## Search of crystals of space group P-4m2 for a crystal of given shear modulus

The aim is to find, among 13 crystals of space group P-4m2, a crystal with a shear modulus of 35 GPa, to within 1 GPa. Each candidate is calculated in turn with SevenNet-0 in SevenNet 0.13.0.

I start from the mean nearest-neighbour distances of the candidates, which earlier calculations provide:

```
candidate,mean nearest-neighbour distance (Å)
Ga2SbP,2.475
Zn2SO,2.122
Al2Ga4As3P3,2.413
Ca2MnFeSi2,2.576
TaCo3Rh3W,2.626
Al2SbP,2.468
ZrHf3Se8,2.730
Hf3WO8,2.090
In2AsP,2.604
ZnCdO2,2.072
Mg2CuAgAs2,2.704
Si7Ge,2.373
In2SbP,2.682
```

For crystals of space group P-4m2, earlier results show mean nearest-neighbour distance and shear modulus mostly moving in opposite directions: a larger mean nearest-neighbour distance usually means a lower shear modulus. I pick candidates accordingly.

The first candidate is In2SbP, and its shear modulus comes out as 13 GPa. That is too low, so I turn to a crystal with a smaller mean nearest-neighbour distance: Al2Ga4As3P3, at 2.413 Å. It gives 32 GPa. A straight line through the last two results puts the target at a mean nearest-neighbour distance of about 2.371 Å. Of those left, Si7Ge comes nearest (2.373 Å), and it gives 45 GPa. Outcome: no match. By my results and the rule guiding the search, the wanted mean nearest-neighbour distance lies between 2.373 Å and 2.413 Å. None of the candidates I have not yet tried falls inside those bounds. The closest was Al2Ga4As3P3, at 32 GPa.